The share of Ba replaced by Sr at which the volume per atom of BaAlGeH (P3m1) reaches 20.774 Å³, within 0.100 Å³, is sought by calculations with PET-OMAD-S in UPET. Calculations can be carried out at 0, 33.3, 66.7 and 100 % and at no other settings.

A value of 18.732 Å³ results from the initial run at 100 %. 33.3 % was chosen next and gave 20.102 Å³. It was selected because the first run, made at an extreme setting, gave a value that was too low, which leaves only the settings on one side. By linear estimate, the target should be reached at about 1 %. The next run is therefore made at 0 %, which gives 20.754 Å³. The result is close enough to 20.774 Å³, so the search is ended. In total, three runs were made.